**Determination of the biaxial strain in the (001) plane yielding a specified density for EuTe (rock salt)**

A density of 7.101 g/cm³, within 0.020 g/cm³, was sought for EuTe (rock salt) by varying the biaxial strain in the (001) plane. All runs were performed with PBE in VASP 6.6.1. No settings other than -3, -2, -1 and 0 % can be used in the calculations.

The calculation at 0 %, the first of the series, gave 6.708 g/cm³. The result up to this point was too low. This, together with the fact that stretching a crystal usually lowers its density, led to -2 % being calculated next, and 6.964 g/cm³ was obtained. According to a straight line through the two latest results, the target lies at about -3.1 %. At -3 %, the nearest possible setting, 7.100 g/cm³ was obtained. With this, the target was reached to within the tolerance after three runs in total.